We want to find the strain along [0001] under uniaxial stress at which AlN (wurtzite) attains an effective hole mass of 0.792 mₑ, to within 0.005 mₑ. This is done with a series of calculations using LDA in VASP. A run is possible at each of -1.6, -0.8, 0, +0.8 and +1.6 %, and these are the only settings we can use.

At −1.6 %, the initial run gives a value of 0.695 mₑ. With the first setting at the end of the range giving a value that is too low, there is only one direction left in which to look. The search therefore continues with −0.8 %, which yields 0.698 mₑ. Moving further in the same direction, to +0.8 %, follows from the last step having come up short. The result there is 0.719 mₑ. The last step went the right way but not far enough, so the next run is at +1.6 %, further on. It gives 0.791 mₑ. After four runs, the setting +1.6 % gives 0.791 mₑ, which satisfies the target of 0.792 mₑ.